Sought is the number of layers at which ZrSe2 (CdI2 type) has an electron affinity of 5.223 eV (within 0.007 eV). Calculations with PBE+D3(BJ) in VASP 6.6.1 are used for this. Only the settings 1, 2, 3 and 4 layers can be used for the runs.

A first run at 4 layers gives 5.282 eV. Too high a value was returned by the first run, made at an extreme setting. This left settings on a single side, of which 2 layers was taken next. It gave 5.221 eV. With this, the target of 5.223 eV is met within the tolerance, and the search is ended.